We search 14 crystals of two elements for one with a bulk modulus of 193.71 GPa to within 10.00 GPa, running PBEsol calculations in SIESTA 5.4.2 one candidate at a time.

Earlier calculations give the volume per atom of each candidate, listed below.

```
candidate     structure  volume per atom (Å³)
LiH           rock salt                  8.01
ScS           NiAs type                 17.43
CuAg             P4/mmm                 14.11
SnO2           fluorite                 11.27
Nb3Au             Pm-3n                 17.42
VB2              P6/mmm                  7.74
GaTe          rock salt                 24.97
TiNi          CsCl type                 13.07
Mg2Pb      antifluorite                 26.90
VRu                Imma                 13.18
HfN           rock salt                 11.44
AlP             WC type                 16.62
LiAg2             P-3m1                 16.01
Al2Ni      antifluorite                 15.06
```

Earlier results give us a hint for crystals of two elements. Those whose volume per atom is larger mostly have a bulk modulus that is lower, so we pick candidates with that in mind. First up is AlP. Its bulk modulus is 93.00 GPa. With the result below the target, the next choice is SnO2, which has a smaller volume per atom of 11.27 Å³. Its result is 196.38 GPa. With this result within the tolerance, we have found our crystal after two runs in total.